# Finding the share of Se replaced by S that gives MgSe (zinc blende) a chosen Young's modulus

The question here is at which share of Se replaced by S the Young's modulus of MgSe (zinc blende) reaches 52 GPa, within 1 GPa. We answer it with PET-OMat-S calculations in UPET. The list of possible settings is short: 0, 25, 50 and 100 %. Nothing outside that list can be run.

At 50 %, our first calculation comes out at 46 GPa.

That is too low, and from one run we can't tell which way to go. So we try 100 % as well, which gives 52 GPa. That falls within the tolerance, so we are done.